We set out to find which of 9 crystals of the CsCl type has a transverse speed of sound of 1.24 km/s, within 0.02 km/s, calculating the transverse speed of sound with PET-MAD-S 1.6 in UPET for one candidate at a time. Previous calculations provide the volume per atom for all candidates, which are summarised in the table that follows.

| candidate | volume per atom (Å³) |
|---|---|
| YCd | 26.11 |
| CaPd | 21.45 |
| HfRu | 16.99 |
| InI | 37.73 |
| WMo | 15.91 |
| TaMo | 16.79 |
| YZn | 22.72 |
| TiRu | 14.52 |
| ZrRu | 17.49 |

Earlier results for crystals of the CsCl type show that those with a larger volume per atom mostly have a lower transverse speed of sound, and this was used to guide the choice of candidates. The search opened with TaMo, which gave 2.36 km/s. That was higher than wanted, so the search continued with YCd, which has a larger volume per atom at 26.11 Å³. Its result was 2.21 km/s. Since the value lay above the target, the next candidate was InI, which has a larger volume per atom of 37.73 Å³, and its calculation returned 1.23 km/s. With this result the sought crystal had been found, and no further candidates were examined.